**Looking through crystals that contain lithium for a given density**

Here we search among 15 crystals that contain lithium for one with a density of 4.84 g/cm³, within 0.10 g/cm³. Each candidate is calculated in turn with r2SCAN in VASP 6.6.1.

For every candidate we already know the mean atomic mass, given in the following table.

```json
[
  {"candidate": "Li2IBr", "structure": "P4/mmm", "mean atomic mass (u)": 55.2},
  {"candidate": "NaLiNb2O6", "structure": "R3", "mean atomic mass (u)": 31.2},
  {"candidate": "Li4TaNb3O12", "structure": "R3", "mean atomic mass (u)": 34.0},
  {"candidate": "KLiO", "structure": "half-Heusler", "mean atomic mass (u)": 20.7},
  {"candidate": "Li2MgSn", "structure": "P6_3/mmc", "mean atomic mass (u)": 39.2},
  {"candidate": "Li2GaInS4", "structure": "I-42m", "mean atomic mass (u)": 40.8},
  {"candidate": "Li3ClO", "structure": "Pm-3m", "mean atomic mass (u)": 14.5},
  {"candidate": "Li7Mn4IrO12", "structure": "C2", "mean atomic mass (u)": 27.2},
  {"candidate": "Li2GePbS4", "structure": "I-42m", "mean atomic mass (u)": 52.7},
  {"candidate": "LiMg2Ag", "structure": "Heusler", "mean atomic mass (u)": 40.9},
  {"candidate": "Li3Bi", "structure": "P6_3/mmc", "mean atomic mass (u)": 57.4},
  {"candidate": "LiO", "structure": "rock salt", "mean atomic mass (u)": 11.5},
  {"candidate": "Li2CdGeS4", "structure": "Pmn2_1", "mean atomic mass (u)": 40.9},
  {"candidate": "LiCdSb", "structure": "P6_3mc", "mean atomic mass (u)": 80.4},
  {"candidate": "Li4Se3S", "structure": "P3m1", "mean atomic mass (u)": 37.1}
]
```

Among crystals that contain lithium, a higher mean atomic mass has mostly gone together with a higher density in earlier results. This helps us decide which candidate to try.

For the first candidate, KLiO, the calculation gives 2.11 g/cm³. Since this falls short, the next candidate should have a higher mean atomic mass. We take Li3Bi, with 57.4 u, and get 4.80 g/cm³. Its value matches the target of 4.84 g/cm³ within the tolerance, so this is the crystal the search was meant to find.